Target: a shear modulus of 9.66 GPa ± 2.00 GPa, sought among 10 crystals with the fluorite structure. Each candidate is a separate PET-OMAD-S calculation in UPET. Previous calculations supply the formation energy of each candidate, shown in the table that follows.

| candidate | formation energy (eV/atom) |
|---|---|
| ScH2 | -0.7656 |
| SiGe2 | 0.3195 |
| PdGe2 | -0.2763 |
| PdSn2 | -0.4417 |
| PtGe2 | -0.3607 |
| LuH2 | -0.5980 |
| RhSn2 | -0.4508 |
| PdSi2 | -0.2890 |
| IrSn2 | -0.3136 |
| CaCl2 | -2.4239 |

Among crystals with the fluorite structure, a higher formation energy has mostly gone with a lower shear modulus in earlier results. The search used this as a guide. First candidate: SiGe2, 5.26 GPa. Too low. Moving to a lower formation energy, the search takes PdSi2, at -0.2890 eV/atom, which returns 5.50 GPa. To bring the value up, a candidate with a lower formation energy is needed. PtGe2, whose formation energy is -0.3607 eV/atom, gives 10.15 GPa. This crystal meets the target within the tolerance, and the search finished after three runs.